Using PBE in VASP, we look for the biaxial strain in the (0001) plane at which Ta4MnS8 (P6_3/mmc) has a density of 7.247 g/cm³, give or take 0.020 g/cm³. Runs are limited to -1.2, 0, +1.2 and +2.4 %, and no other setting can be chosen.

We start at +1.2 % and obtain 6.987 g/cm³. The current value is too low. Since stretching a crystal usually lowers its density, the next setting has to lie on the side that corrects this, which is 0 %. It gives 7.121 g/cm³.

From a straight line through the last two points, the target should lie near -1.1 %. The nearest setting we can use is -1.2 %, and it gives 7.258 g/cm³. This meets the target within the tolerance, and the search is complete after three runs.

The runs from this workflow are gathered in the table below, in the order of execution.

```
strain (%)  density (g/cm³)
1.2                   6.987
0                     7.121
-1.2                  7.258
```